# Biaxial strain in the (0001) plane needed to reach a target mean nearest-neighbour distance for TiWN (P31m)

Goal: find the biaxial strain in the (0001) plane at which TiWN (P31m) has a mean nearest-neighbour distance of 2.0818 Å within 0.0020 Å, using PBE calculations in GPAW. Runs are possible only at -2.4, -1.2, 0, +1.2 and +2.4 %.

A first calculation at +2.4 % returns 2.1002 Å. Next is +1.2 %, chosen because stretching a crystal usually moves its atoms apart and the value so far is too high. It gives 2.0902 Å.

By a linear estimate, the target lies at about +0.2 %. Running at the nearest setting, 0 %, yields 2.0811 Å. The target of 2.0818 Å is met within the tolerance, and the search is complete after three runs.